The question is at which strain along [001] under uniaxial stress the maximum zone-centre phonon frequency without LO shift of ZrC (rock salt) reaches 418.62 cm⁻¹, within 0.80 cm⁻¹. Calculations with PBE in VASP answer it. Calculations are available only at 0, +1.5, +3 and +4.5 %, so the answer must be chosen from these settings.

A first calculation at +3 % yields 431.31 cm⁻¹. With the value above the target and no slope available from one run, a second run is made at 0 %, giving 418.51 cm⁻¹. This meets the target of 418.62 cm⁻¹ within the tolerance, and no further runs are needed. Interpolating between the calculated settings, 418.62 cm⁻¹ itself corresponds to roughly +0.03 %.